We ask at which strain along [001] under uniaxial stress the density of AgTe2Se (I4/mmm) reaches 7.508 g/cm³, within 0.006 g/cm³, and answer this with PBEsol calculations in VASP. Runs are available at -4.5, -3, -1.5 and 0 % and at no other settings.

Beginning at -1.5 %, we find 7.430 g/cm³.

The value so far is too low. Since stretching a crystal usually lowers its density, the next run moved to -3 %, which gave 7.457 g/cm³.

From a straight line through the last pair of results, the target should be reached near -5.8 %. The nearest setting available to us is -4.5 %, and it yields 7.507 g/cm³.

That result lies within the tolerance, and no further runs were needed. The search took three runs in total.